Search over pressure for BaLa2TiO6 (R32). Goal: mean nearest-neighbour distance = 2.084 Å within 0.001 Å. Runs: r2SCAN, the unnamed code. Runs are available only at 0, 2, 4 and 8 GPa.

Initial setting 0 GPa, result 2.105 Å.
Value so far is too high. Since pressure usually brings the atoms closer together, the next setting is 2 GPa, which gives 2.099 Å.
From a linear fit to the last two runs, target near 7.0 GPa. Closest setting 8 GPa gives 2.084 Å.
Result 2.084 Å at 8 GPa, within tolerance. Search ends.